Calculations with LAK in VASP are used to identify which of 11 crystals of space group R-3 that contain oxygen reaches a lattice parameter a of 4.7477 Å, within 0.0400 Å, by taking the candidates one at a time.

Each candidate's mean atomic mass, known beforehand, appears in the table that follows.

| candidate | mean atomic mass (u) |
|---|---|
| La2TeO6 | 56 |
| MgSnB2O6 | 26 |
| AgSbO3 | 56 |
| AlInB2O6 | 26 |
| SrSnB2O6 | 32 |
| KSbO3 | 42 |
| CaSnB2O6 | 28 |
| SnPbB2O6 | 44 |
| La2ScAlO6 | 45 |
| La2MgSiO6 | 43 |
| BaSnB2O6 | 37 |

The choice of candidates is guided by what earlier results show for crystals of space group R-3 that contain oxygen, namely that those with a higher mean atomic mass mostly have a larger lattice parameter a.

1. The search begins with La2ScAlO6, which yields 5.6203 Å.
2. That result is too high, so a crystal with a lower mean atomic mass comes next: MgSnB2O6, whose mean atomic mass is 26 u. It gives 4.7282 Å.

Because this result meets the target of 4.7477 Å within the tolerance, this crystal is the one the search was after.